# Thickness of a film with (110) faces as a route to a target electron affinity in Li2S (antifluorite)

The thickness of a film with (110) faces is varied until the electron affinity of Li2S (antifluorite) comes to 1.805 eV, within 0.004 eV. The runs use PBEsol in Quantum ESPRESSO 7.5. Only 4, 8, 12 and 16 Å are possible as settings for the runs.

At 12 Å, the first value is 1.925 eV. The value lies above the target. Since the direction is not yet known, a second run follows at 16 Å. It gives 2.013 eV.

The direction was wrong. Going to the other side, at 8 Å, the calculation gives 1.804 eV. That lies within the tolerance around the target of 1.805 eV. The search stops here.